The task is to identify which of 12 crystals of space group P6/mmm has a density of 5.16 g/cm³, within 0.30 g/cm³. The density is calculated for one candidate at a time with PBE in VASP 6.6.1. The mean atomic mass of each candidate is already known and is listed below.

| candidate | mean atomic mass (u) |
|---|---|
| BaH4 | 28.27 |
| ZrCl5 | 44.75 |
| FeGe | 64.24 |
| Si5P | 28.57 |
| HfTeO4 | 61.68 |
| KRe | 112.65 |
| CoSn | 88.82 |
| MoBi2 | 171.30 |
| PrRh3H | 90.13 |
| Zn2BeTeS2 | 55.25 |
| CuPt2 | 151.24 |
| PrAu2As3 | 126.60 |

Earlier results for crystals of space group P6/mmm show that those with a higher mean atomic mass mostly have a higher density. This guides the choice of the next candidate.

1. The initial candidate is CuPt2, which gives 16.50 g/cm³.
2. With the result too high, a candidate with a lower mean atomic mass is selected, namely BaH4 at 28.27 u. It yields 3.15 g/cm³.
3. A straight line through the last two results puts the target at a mean atomic mass of about 46.78 u. Of the remaining candidates, ZrCl5 comes nearest (44.75 u), and it gives 3.43 g/cm³.
4. Since the result falls short of the target, the next candidate should have a higher mean atomic mass. This is FeGe (64.24 u), which gives 7.57 g/cm³.
5. From a straight line through the previous two results, the target should lie at a mean atomic mass of about 52.89 u. The nearest remaining crystal, Zn2BeTeS2 at 55.25 u, gives 5.20 g/cm³.

This crystal meets the target of 5.16 g/cm³ within the tolerance and is the one sought.